Calculations with r2SCAN0 in VASP 6.6.1 determine the band gap of 10 crystals that contain silicon, one at a time, until one comes to 4.77 eV, within 0.10 eV. Geometries were taken from a prior relaxation with PBEsol. The candidates and their known mean atomic masses are:

| candidate | mean atomic mass (u) |
|---|---|
| SiGe7 (P3m1) | 67.1 |
| ZrHfSiO6 (P2) | 43.8 |
| Si3Bi4O12 (I-43d) | 58.5 |
| HfTi2Si3O12 (P1) | 30.6 |
| Si2Ge3SnN8 (Pm) | 36.1 |
| TiSiO4 (P2) | 23.3 |
| SiGeO4 (Cmmm) | 27.5 |
| SiCO4 (I4_1md) | 17.3 |
| Cs2SiS4 (C2/m) | 60.3 |
| HfSiO4 (P2) | 45.1 |

For crystals that contain silicon, earlier results link the mean atomic mass to the band gap: where the mean atomic mass is higher, the band gap is mostly smaller. The choice of candidates follows this.

First, TiSiO4 is calculated: 6.86 eV.

With the value too high, the next candidate is ZrHfSiO6, with a higher mean atomic mass (43.8 u). It yields 7.24 eV.

ZrHfSiO6 goes against the rule of thumb and moves away from the target. Other factors than the mean atomic mass play a part, and the search goes on. Since the value is above the target, SiGe7 is chosen for its higher mean atomic mass of 67.1 u. Its result is 1.59 eV.

A linear estimate from the last two results gives a mean atomic mass of about 54.0 u. Of the remaining candidates, Si3Bi4O12 (58.5 u) is closest. It yields 6.34 eV.

A straight line through the last two points suggests a mean atomic mass of about 61.3 u, so Cs2SiS4, with 60.3 u, is next. It gives 4.76 eV.

The crystal matches the target of 4.77 eV. The search ends after five runs.